## Defect formation energy as a selection criterion for silicon vacancies

Candidates are drawn from 13 silicon vacancies, and for each in turn the defect formation energy is calculated with PBEsol in GPAW 26.7.0. The aim is a value of 9.917 eV, within 0.300 eV.

The table below lists the outward shift of the neighbours for each candidate, taken from earlier calculations.

```
candidate   crystal structure                                       defect  mean outward shift of neighbours (Å)
Si6Ge5C                    Cm   Si vacancy (site 3 of 4), cell of 35 atoms                                -0.384
Si4GeC                   P3m1   Si vacancy (site 4 of 4), cell of 23 atoms                                -0.360
Si9Ge2C                  P3m1   Si vacancy (site 8 of 9), cell of 47 atoms                                 0.237
Si3Ge3N8                 R-3m                 Si vacancy, cell of 27 atoms                                 0.160
Si2Ge                    P3m1   Si vacancy (site 6 of 8), cell of 35 atoms                                -0.362
Si9Ge                      Cm   Si vacancy (site 9 of 9), cell of 29 atoms                                -0.329
Si3GeO8                  Cmmm   Si vacancy (site 1 of 2), cell of 23 atoms                                 0.110
Si7SnC8                    Pm   Si vacancy (site 4 of 7), cell of 31 atoms                                 0.167
Si5Ge3                   Pmm2   Si vacancy (site 5 of 5), cell of 31 atoms                                -0.246
Si14GeC                  P3m1  Si vacancy (site 2 of 14), cell of 47 atoms                                -0.411
Be2SiGeAs4                I-4                 Si vacancy, cell of 39 atoms                                -0.232
Si15Ge                   Amm2  Si vacancy (site 3 of 11), cell of 31 atoms                                -0.227
Si4GeSn3                P-43m                 Si vacancy, cell of 31 atoms                                -0.314
```

Among silicon vacancies, a larger outward shift of the neighbours has mostly gone with a higher defect formation energy in earlier results, and the choice is guided by this.

For the Si vacancy in Si6Ge5C, the first candidate, the defect formation energy comes out at 1.583 eV. With the result below the target, the Si vacancy in Si3Ge3N8 follows, having an outward shift of the neighbours of 0.160 Å, which is larger. Its result is 9.796 eV. This crystal meets the target within the tolerance and is the one sought, found after two runs.